### Which biaxial strain in the (001) plane gives ScH2 (fluorite) the volume per atom we want?

Calculations with r2SCAN, run in VASP 6.6.1, are used here to find the biaxial strain in the (001) plane that brings the volume per atom of ScH2 (fluorite) to 9.160 Å³ within 0.020 Å³. Not every setting is open to calculation. Runs can be carried out at 0, +1, +2 and +3 % only.

To begin with, a calculation at 0 % yields 9.050 Å³. The result so far is too low, and physics points the way: stretching a crystal usually gives it more volume. Moving accordingly to +2 % gives 9.291 Å³. A linear estimate puts the target at about +0.9 %. With +1 % as the closest available setting, the calculation returns 9.171 Å³. That is within the tolerance, so the search ends after three runs.

All the runs mentioned so far appear in the table below, listed in the order in which they were made.

```
strain (%)  volume per atom (Å³)
0                          9.050
2                          9.291
1                          9.171
```